Task: find the pressure at which Ga3BP2N2 (P3m1) has a density of states near the Fermi level of 0.137 states/eV per atom ± 0.004 states/eV per atom, using PBEsol in VASP. No setting other than 0, 3, 6, 9 and 12 GPa can be run.

We start at 0 GPa and obtain 0.117 states/eV per atom. An extreme setting was tried first. Its result falls short of the target, which leaves settings on one side only. Next: 3 GPa, with 0.136 states/eV per atom. The result is close enough to 0.137 states/eV per atom, and the search ends here.